Calculations with r2SCAN+D3(BJ) in VASP were used to establish at which strain along [010] under uniaxial stress the transverse strain of Al2Ge4O11 (P-1) comes to -0.277 %, with a tolerance of 0.030 %. Calculations are available only at -1, -0.5, +0.5 and +1 %.

An initial calculation at -0.5 % resulted in 0.156 %. It is known that a crystal that is stretched in one direction usually shrinks across it. Because the current value is too high, +1 % was chosen next, and it yielded -0.280 %. The required value of -0.277 % is reproduced within the tolerance. No further settings were tried.